Which of 11 crystals with the half-Heusler structure has a bulk modulus of 102 GPa, to within 3 GPa? We calculate the bulk modulus for one candidate at a time, using WC in GPAW. From earlier calculations we already know the mean nearest-neighbour distance of each candidate:

```
candidate  mean nearest-neighbour distance (Å)
ZrCoP                                    2.445
ScNiSb                                   2.613
ZrNiSn                                   2.629
ZrCoAs                                   2.502
HfInAu                                   2.770
HfNiGe                                   2.513
TaPtSi                                   2.581
ScPdP                                    2.571
ScPdAs                                   2.626
ScNiP                                    2.434
ScNiBi                                   2.671
```

Earlier results for crystals with the half-Heusler structure show that those with a larger mean nearest-neighbour distance mostly have a lower bulk modulus. We use this to guide our choice. First, ScNiSb: the calculation gives 115 GPa. Too high. Following the rule of thumb, we move to a larger mean nearest-neighbour distance and try ScNiBi (2.671 Å), which gives 102 GPa. The result is near enough to 102 GPa, and this crystal is the one we wanted.